The aim is to find the biaxial strain in the (0001) plane at which Li7Mg (P-6m2) attains a mean nearest-neighbour distance of 3.053 Å (tolerance 0.001 Å). Calculations with MACE-MPA-0 in MACE are used to answer this. Calculations are available only at the following settings: 0, +0.8, +1.6 and +2.4 %.

The run at 0 % returns 3.040 Å. At this stage the result is too low. It is known that stretching a crystal usually moves its atoms apart. The search therefore moves to +0.8 %, where the value is 3.047 Å. The straight line through the previous two results meets the target at about +1.49 %. Taking the nearest available setting, +1.6 %, the value obtained is 3.050 Å. On a linear estimate from the last two runs, about +2.40 % is required. The run at +2.4 %, closest to this, gives 3.053 Å. The target is thereby reached within the tolerance, which ends the search after a total of four runs.